# Which of the crystals of four elements has the effective hole mass we are after?

In this example we search 10 crystals of four elements for one with an effective hole mass of 0.35 mₑ, within 0.06 mₑ. Each candidate's effective hole mass is calculated in turn with PBEsol in VASP. Note for beginners: the structures were not relaxed with the same method. That step was done beforehand with r2SCAN. Earlier calculations provide the following values of the band gap for the candidates.

| candidate | band gap (eV) |
|---|---|
| Mg3Zn2Cd3S8 (Pm) | 1.8 |
| Mg3Zn2Cd3Te8 (Pm) | 1.0 |
| ZrHf2TiO8 (R3m) | 1.9 |
| HfSi2GeO8 (P3m1) | 4.1 |
| Rb2TaAgS4 (Fddd) | 2.5 |
| Hf2Si2SO7 (Cm) | 3.3 |
| Mg3Zn2Cd3Se8 (Pm) | 1.1 |
| SiGe2SnO8 (Imm2) | 1.8 |
| Ba4CaSn5O15 (P4/mmm) | 0.8 |
| Ba3BPO7 (P6_3mc) | 3.5 |

In earlier results for crystals of four elements, the band gap and the effective hole mass mostly rise together, with a larger band gap going with a larger effective hole mass. This tells us which candidate to pick.

Our first calculation is for Mg3Zn2Cd3Te8, and it gives 0.26 mₑ.

Too low. Following the rule of thumb, we move to a larger band gap and try Mg3Zn2Cd3Se8 (1.1 eV), which gives 0.31 mₑ.

This is within the tolerance, so this crystal is the one we were looking for.